**Which biaxial strain in the (0001) plane gives the target minimum direct gap for GaInO3 (R3c)**

The question was at which biaxial strain in the (0001) plane the minimum direct gap of GaInO3 (R3c) reached 1.69 eV, within 0.01 eV. I answered it with calculations using PBEsol in the unnamed code. Runs were possible at -0.8, 0, +0.8 and +1.6 % and at no other settings.

My first run was at 0 %. It gave 1.77 eV. The value was above the target, but a single run gave no direction, so I tried +1.6 % as well. That gave 1.60 eV. From a linear estimate based on the last two runs, the target lay at about +0.75 %. I used +0.8 %, the nearest setting available, and got 1.69 eV. With that run inside the tolerance, the search was complete after three runs.